# Finding the biaxial strain in the (0001) plane that gives ScGaIn2O6 (R3) the wanted mean nearest-neighbour distance

Calculations with MACE 0.3.16 at the MACE-MPA-0 level are employed to determine the biaxial strain in the (0001) plane at which the mean nearest-neighbour distance of ScGaIn2O6 (R3) equals 2.0898 Å within 0.0020 Å. Because runs can be performed only at -2, -1, 0, +1 and +2 %, the discussion that follows is confined to these settings.

A calculation at 0 % provides the starting value of 2.0681 Å.

The result so far was too low, and since stretching a crystal usually moves its atoms apart, the next run used +1 %, which gave 2.0781 Å.

On a linear estimate the target lies at about +2.2 %, and at +2 %, the nearest setting available, one obtains 2.0886 Å.

The search is complete after three runs: +2 % gives 2.0886 Å, which meets the target.